Task: find, among 11 crystals that contain calcium, a crystal whose density is 4.63 g/cm³ (tolerance 0.08 g/cm³). Method: PET-MAD-S 1.6, program: UPET 0.3.1, one candidate per run.

For each candidate, the mean atomic mass is already available:

```
candidate                  mean atomic mass (u)
CaCuAs (P6_3/mmc)                            60
Ca2AsF (R-3m)                                44
Ca2NF (R-3m)                                 28
CaTiO3 (cubic perovskite)                    27
CaSbBr (Fmmm)                                81
CaZn2SbP (Pmmm)                              65
Ca4ClF7 (Pm)                                 27
SrCaPI (P4/mmm)                              71
Ca3GeSe4 (Pm-3m)                             64
CaHfTe3 (Pnma)                              120
Ca4Li2ZnCd (R-3m)                            44
```

The choice is guided by earlier results for crystals that contain calcium: in these, a higher mean atomic mass mostly comes with a higher density.

1. We start with Ca4ClF7. The result is 2.97 g/cm³.
2. To raise the result, SrCaPI is taken next, with a higher mean atomic mass of 71 u. It gives 3.80 g/cm³.
3. From the last two results, a straight line places the target near a mean atomic mass of 115 u. Nearest among those left: CaHfTe3 (120 u). Result: 6.44 g/cm³.
4. Linear estimate: mean atomic mass about 86 u. Nearest remaining candidate: CaSbBr, 81 u. Result: 4.60 g/cm³.

This crystal meets the target 4.63 g/cm³ within the tolerance, so it is the one sought. The search ends after four runs.